**Matching a wanted band gap within films with (110) faces that contain oxygen**

We search 10 films with (110) faces that contain oxygen for a band gap of 4.2 eV, within 0.1 eV. Each candidate is calculated in turn with PBEsol in Quantum ESPRESSO. Earlier calculations provide the mean nearest-neighbour distance for each candidate, as listed in the table.

| candidate | crystal structure | film | mean nearest-neighbour distance (Å) |
|---|---|---|---|
| VCrO4(110) | Cmcm | 4.6 Å | 1.81 |
| Ba2MgSO6(110) | Fm-3m | 8.2 Å | 1.94 |
| Zr2CO(110) | P4/mmm | 4.6 Å | 2.24 |
| ScAsO4(110) | I4_1/amd | 9.5 Å | 1.78 |
| RbAuO(110) | I4/mmm | 14.0 Å | 2.28 |
| Ba2LiOsO6(110) | Fm-3m | 5.7 Å | 2.03 |
| SiO2(110) | I-42d | 7.1 Å | 1.58 |
| NiO2(110) | I4/m | 20.0 Å | 1.85 |
| ScPO4(110) | I4_1/amd | 4.7 Å | 1.64 |
| TaNO(110) | P2_1/c | 10.5 Å | 1.99 |

Among films with (110) faces that contain oxygen, earlier results link a larger mean nearest-neighbour distance to a smaller band gap in most cases. This guides the search.

The search begins with Ba2LiOsO6(110), which gives a band gap of 0.0 eV. The result is too low. We turn to a smaller mean nearest-neighbour distance and choose ScPO4(110) (1.64 Å). It yields 4.2 eV. This is the crystal that was looked for. The search took two runs.